### Searching among crystals that contain carbon for a target elastic constant C44

The aim here is to identify, among 8 crystals that contain carbon, a crystal whose elastic constant C44 equals 102 GPa within 4 GPa. Candidates are calculated one after another with PBE in GPAW 26.7.0. The candidates, together with their formation energies from earlier calculations, are listed below.

```
candidate,structure,formation energy (eV/atom)
ZrAlC2,P4/mmm,-0.02
Ta2VC3,P-3m1,-0.57
SiC,P6_3mc,-0.25
TiVC2,P4/mmm,-0.66
Ti3TaC4,Pm-3m,-0.88
Ta2SeC,P-6m2,-0.42
TiWC,P3m1,-0.50
TiC,zinc blende,-0.21
```

Previous results for crystals that contain carbon indicate that the elastic constant C44 is mostly lower where the formation energy is higher. This relation informs the selection.

For Ti3TaC4, the first candidate, the calculation yields 183 GPa. To lower the result, the search moves to a higher formation energy, selecting TiWC (-0.50 eV/atom). The value obtained is 104 GPa. Accordingly, this is the crystal that was looked for, and no further candidates need be examined.